Using LDA in VASP, we looked for the share of Se replaced by S at which the band gap of GeSe (single layer) comes to 0.79 eV, allowing a deviation of 0.02 eV. The available runs are restricted to 0, 25, 50, 75 and 100 %, and intermediate settings were not computed.

At 100 %, the starting point, the result is 1.17 eV. With the first run at an extreme setting giving too high a value, there was only one way to go, and 75 % was run next, giving 1.05 eV. A straight line through the last two runs reaches the target at about 21 %. The nearest available setting is 25 %, which gives 0.88 eV. That step went the right way but not far enough, so we moved further to 0 %, which gives 0.80 eV. This is within the tolerance, which ends the search after four runs.